Target transverse speed of sound within crystals that contain molybdenum: candidate search

From 15 crystals that contain molybdenum, a crystal with a transverse speed of sound of 1.53 km/s, within 0.10 km/s, is to be found. Candidates are calculated singly with r2SCAN in the unnamed code. Values of volume per atom already calculated for the candidates are collected in the following table.

| candidate | structure | volume per atom (Å³) |
|---|---|---|
| VMoC | P3m1 | 11.6 |
| TiMo2 | I4/mmm | 15.7 |
| MoSiC2 | P3m1 | 11.5 |
| V2FeMo | Heusler | 12.9 |
| MoP2 | Pa-3 | 18.2 |
| NbMo3 | P2/m | 16.1 |
| WMoSiGe3 | Amm2 | 14.6 |
| Ta2MoN3 | P-6m2 | 10.6 |
| TaMo2N3 | R32 | 10.3 |
| AgPtW3Mo3 | Pmmm | 15.6 |
| AgMo3 | Pm-3n | 15.8 |
| TaNbMo2 | Cmm2 | 16.7 |
| W2MoN3 | P-6m2 | 10.2 |
| NbMo2 | CdI2 type | 16.3 |
| MoP2 | C2/m | 14.6 |

Earlier results for crystals that contain molybdenum show that those with a larger volume per atom mostly have a lower transverse speed of sound. This is used to guide the choice of candidates.

A transverse speed of sound of 4.59 km/s is obtained for MoP2 (C2/m), the first candidate. Too high. A larger volume per atom is chosen next, that of MoP2 (Pa-3) (18.2 Å³), which yields 1.38 km/s. A linear estimate from the last two results places the target near a volume per atom of 18.0 Å³. The closest remaining candidate, TaNbMo2 at 16.7 Å³, yields 2.63 km/s. The search is recorded as unsuccessful after three runs. The volume per atom of the wanted crystal should lie between 16.7 Å³ and 18.2 Å³, as inferred from the results and the rule that guided the search. Among the untried candidates, none has a volume per atom in that range. Of the computed crystals, MoP2 (Pa-3) came closest, at 1.38 km/s.